## Pressure required for a target volume per atom in ZnCl2 (R-3m)

At which pressure does ZnCl2 (R-3m) have a volume per atom of 20.82 Å³, within 0.06 Å³? This is determined with PBE+D3(BJ) calculations in VASP. Runs are possible only at 0, 0.5, 1 and 1.5 GPa.

A first calculation at 0 GPa yields 21.25 Å³.
The current value is too high, and pressure lowers the volume per atom. The search therefore moves to 1 GPa. The result there is 20.44 Å³.
A linear estimate from the last two runs puts the target at about 0.53 GPa. The run at 0.5 GPa, the closest setting, gives 20.81 Å³.
That meets the target within the tolerance. The search stops here after three runs.